# Finding the right pressure for the volume per atom of Y2GaInSe6 (P-6m2)

Which pressure puts the volume per atom of Y2GaInSe6 (P-6m2) at 24.7 Å³, allowing 0.1 Å³ either way? Runs with LDA in CP2K provide the answer. Runs were possible at a fixed set of values, namely 0, 2, 4 and 6 GPa.

At 0 GPa, the first calculation yields 26.3 Å³. So far the value is too high. Physics tells us that pressure lowers the volume per atom. That points the search toward 4 GPa. The run there gives 24.9 Å³. Right direction, not far enough. The search continues at 6 GPa, which yields 24.3 Å³. The two neighbouring settings 4 GPa and 6 GPa enclose the target of 24.7 Å³. Yet neither result lands within the tolerance. There is no setting in between to try. The best available is 4 GPa, at 24.9 Å³. A linear estimate places the target near 4.7 GPa.